## Finding the share of Al replaced by Ga that gives LiAlO2 (R-3m) a set band gap

Task: find the share of Al replaced by Ga at which the band gap of LiAlO2 (R-3m) reaches 4.50 eV within 0.10 eV, using PBEsol calculations in VASP 6.6.1. The search is restricted to the settings 0, 33.3, 66.7 and 100 %.

The first run, at 33.3 %, gives 5.15 eV. Too high, so a probe at 66.7 % follows and gives 4.45 eV. This lies within the tolerance. Done after two runs. Interpolated, the value 4.50 eV itself lies at about 64.3 %.